Which biaxial strain in the (001) plane gives Ga2Pt (antifluorite) a density of 10.556 g/cm³, to within 0.005 g/cm³? Runs with r2SCAN in VASP settle the question. Only the settings -0.8, 0, +0.8 and +1.6 % are available for runs.

Run one uses 0 % and returns 10.631 g/cm³. So far the result is too high. We know that stretching a crystal usually lowers its density. This tells us which side to search, and the next run uses +0.8 %, which gives 10.594 g/cm³.

A straight line through the last two runs reaches the target at about +1.62 %. The nearest available setting is +1.6 %, which gives 10.557 g/cm³. This lies within the tolerance, so the search stops.